Si4SnC5 (I-4m2): vary biaxial strain in the (100) plane until the strain normal to the plane is -0.616 % (tolerance 0.070 %). Calculated with GFN1-xTB using tblite. Runs are available only at -1.5, -0.75, +0.75 and +1.5 %.

Initial setting -0.75 %, result 0.367 %. Because a crystal that is stretched in a plane usually gets thinner across it, a value that is too high calls for a step toward +1.5 %. Run at +1.5 %: -0.649 %. This is within the tolerance around the target of -0.616 %, so the search ends here after two runs.